Search over biaxial strain in the (110) plane for a set minimum direct gap of YClO (P4/nmm)

Question: at which biaxial strain in the (110) plane does the minimum direct gap of YClO (P4/nmm) reach 4.53 eV, within 0.03 eV? Calculations with rVV10 in Quantum ESPRESSO are used to find out. Structures used here were first relaxed at the PBE level. We can set up runs at 0, +1.5, +3 and +4.5 % and at no other setting.

Beginning with 0 %, the value comes out at 5.05 eV. Too high on the first run, which already used an extreme setting. The remaining choices all lie on one side. Trying +1.5 %: 4.93 eV. The last step went the right way but not far enough. Further on, at +3 %, the value is 4.72 eV. The last two runs, joined by a straight line, put the target near +4.4 %. Next is +4.5 %, the nearest available, with 4.51 eV. Close enough to 4.53 eV. Stopped after four runs.